Which of 14 crystals of space group R3m has a maximum zone-centre phonon frequency without LO shift of 266.46 cm⁻¹, within 20.00 cm⁻¹? The maximum zone-centre phonon frequency without LO shift is calculated for one candidate at a time, with PET-OMAD-S in UPET. Values of the bulk modulus from earlier calculations are available for all candidates and are listed below.

| candidate | bulk modulus (GPa) |
|---|---|
| Ge7Sn3 | 52.92 |
| Ga4InAs2N3 | 101.28 |
| InBP2 | 88.00 |
| Al2B2Sb3As | 67.85 |
| TiVMoC2 | 228.65 |
| CaZnGaPt | 64.36 |
| SrAg4SbAs | 61.88 |
| VWPC | 228.08 |
| In5As3N2 | 69.76 |
| NaAsSe2 | 42.37 |
| BSbAsP | 65.88 |
| NbSnC2 | 157.55 |
| ZnInPS | 66.38 |
| Ga2In3As3P2 | 60.88 |

The choice is guided by earlier results for crystals of space group R3m, which show that those with a higher bulk modulus mostly have a higher maximum zone-centre phonon frequency without LO shift.

The first candidate is TiVMoC2, and its maximum zone-centre phonon frequency without LO shift comes out as 695.13 cm⁻¹.

The result exceeds the target. The next candidate therefore has a lower bulk modulus: Ga4InAs2N3 (101.28 GPa), which gives 620.77 cm⁻¹.

This is too high, so a crystal with a lower bulk modulus is chosen next: NaAsSe2, with a bulk modulus of 42.37 GPa. It gives 227.12 cm⁻¹.

The last two results indicate, by a linear estimate, a bulk modulus of roughly 48.26 GPa. Among those left, Ge7Sn3 with 52.92 GPa is nearest, and its result is 261.39 cm⁻¹.

With this value the target of 266.46 cm⁻¹ is met within the tolerance, and this crystal is taken as the one sought.